We look for the pressure at which the band gap of Ti2GeSnO8 (P3) reaches 6.536 eV within 0.008 eV, and answer this with GLLB-SC calculations in GPAW. A relaxation with r2SCAN provides the crystal structures used here. The available settings are 0, 1.5, 3 and 6 GPa, and no others.

The search begins at 3 GPa, where the result is 6.609 eV.

Since the result is too high and one run does not fix the direction, a second run follows at 6 GPa. It gives 6.648 eV.

We reverse direction and run at 1.5 GPa, since the last step leads away from the target. This yields 6.539 eV.

This is close enough to the target of 6.536 eV, which ends the search after three runs.